### Looking for the right minimum direct gap among crystals that contain indium

Which of these 11 crystals that contain indium has a minimum direct gap of 0.8 eV, within 0.1 eV? We find out by calculating minimum direct gap for one candidate after another with PBEsol0 in VASP. All structures had already been relaxed with PBEsol before these calculations.

We already have the mean atomic mass for every candidate, listed below.

| candidate | mean atomic mass (u) |
|---|---|
| In5SbAs2P2 (I-4m2) | 90.77 |
| In4Sb3As (P-4m2) | 112.44 |
| Ga4InSb5 (I-4) | 100.25 |
| ScZnInO4 (R3m) | 41.31 |
| In4Sb3P (P-4m2) | 106.94 |
| ScIn3O6 (R3) | 48.54 |
| In5Sb3AsP (R3m) | 104.53 |
| InAs (zinc blende) | 94.87 |
| InP (wurtzite) | 72.90 |
| AlIn3O6 (R3) | 46.74 |
| InAgSeS (Cc) | 83.43 |

So to pick the next candidate, we lean on what earlier results show for crystals that contain indium: those with a higher mean atomic mass mostly have a smaller minimum direct gap. We begin with InP and get a minimum direct gap of 2.1 eV. Too high. Next is InAs, whose mean atomic mass is higher at 94.87 u, and it gives 1.0 eV. A linear estimate from the last two runs points to a mean atomic mass of around 98.86 u. So next is Ga4InSb5, at 100.25 u, and the result is 1.3 eV. So Ga4InSb5 took us further from the target, even though mean atomic mass said otherwise. Mean atomic mass is only a rough guide, and the search continues. Since the result is above the target, we pick In4Sb3P with its higher mean atomic mass of 106.94 u. That gives 0.9 eV. That matches the target of 0.8 eV within the tolerance, so this crystal is the one we wanted.